Al3Co (P4/mmm): adjusting strain along [100] under uniaxial stress to reach a wanted mean nearest-neighbour distance

To see at which strain along [100] under uniaxial stress Al3Co (P4/mmm) attains a mean nearest-neighbour distance of 2.5454 Å, within 0.0020 Å, we run a sequence of calculations with PBE in GPAW 26.7.0. The calculations are limited to a fixed set of settings, namely -1.2, 0, +1.2 and +2.4 %, and no values in between are available.

The first run, at 0 %, gives 2.5500 Å.

The value so far is too high. Since stretching a crystal usually moves its atoms apart, the next setting should lie on the side this indicates, and so we take -1.2 %, which gives 2.5393 Å. No available setting meets the tolerance. The target of 2.5454 Å lies between the results for the neighbouring settings -1.2 % and 0 %, yet both miss it by too much. The nearest is 0 %, with 2.5500 Å, and linear interpolation places the target at roughly -0.5 %.